The task is to find the biaxial strain in the (100) plane at which Ge5SnN8 (Pm) has an in-plane stress of 2.54 GPa, to within 0.30 GPa. The in-plane stress is calculated with PBE in the unnamed plane-wave code. We are restricted to runs at -1, -0.5, +0.5 and +1 %.

At +0.5 %, the first calculation gives 1.35 GPa. The value so far is too low. Since more stretching needs more tensile stress, the next setting to try is +1 %, which gives 2.69 GPa. This meets the target of 2.54 GPa within the tolerance, and the search ends. If we interpolate between the runs, exactly 2.54 GPa corresponds to about +0.944 %.